**Finding the strain along [001] under uniaxial stress that gives ZnIn4CdSe8 (C2) the wanted volume per atom**

At which strain along [001] under uniaxial stress does the volume per atom of ZnIn4CdSe8 (C2) reach 28.55 Å³, within 0.01 Å³? To answer this, we ran r2SCAN calculations in VASP 6.6.1. Keep in mind that results exist only at -1, -0.5, 0, +0.5 and +1 %.

We start at 0 %, which gives 28.41 Å³. The value so far is too low. Since stretching a crystal usually gives it more volume, the next setting to try is +1 %, which gives 28.55 Å³. That counts as a match for the target, and the search ends here after two runs.